## Finding the strain along [110] under uniaxial stress at which CaO (rock salt) reaches a set transverse strain

This search looks for the strain along [110] under uniaxial stress that gives CaO (rock salt) a transverse strain of -0.22 %, within 0.05 %. All runs use rigid-ion Morse in LAMMPS. The available settings are -1.6, -0.8, +0.8 and +1.6 %. No others can be run.

The first run is at -1.6 %. It gives 0.49 %. The value so far is too high. It is known that a crystal that is stretched in one direction usually shrinks across it. So the next setting is -0.8 %. It gives 0.25 %. The last two points on a straight line give about +0.77 % for the target. The run goes to +0.8 %, the nearest option, and gives -0.24 %. +0.8 % gives -0.24 %, which meets the target. Three runs were needed.

All runs are listed below in the order they were made.

| strain (%) | transverse strain (%) |
|---|---|
| -1.6 | 0.49 |
| -0.8 | 0.25 |
| 0.8 | -0.24 |